### Searching crystals of space group C2 for a target effective hole mass

We seek, among 10 crystals of space group C2, a crystal whose effective hole mass equals 0.5 mₑ to within 0.1 mₑ, calculating the effective hole mass of each candidate in turn with GPAW 26.7.0 using PBE.

The minimum direct gap of each candidate is known from earlier calculations and is listed in the following table.

```
candidate    minimum direct gap (eV)
MgTi2Hg3Se8                    0.611
MgGeSn2N4                      0.917
Al7As4P3                       1.703
SiSn2CO8                       2.524
Si4GeSnO12                     3.727
Si9Ge5                         0.940
Y2TaNbO8                       3.972
SiSn2PbO8                      1.094
Mg2SiSnAs4                     0.838
Si3Pb2C5                       2.009
```

Among crystals of space group C2, earlier results indicate that a larger minimum direct gap mostly goes together with a larger effective hole mass, which served as a guide in selecting the next candidate. Al7As4P3 is taken as the first candidate and yields 0.3 mₑ. Too low a result leads next to Si3Pb2C5, whose minimum direct gap of 2.009 eV is larger, and the calculation gives 0.5 mₑ. This crystal is therefore the one that was sought, and the search ended there.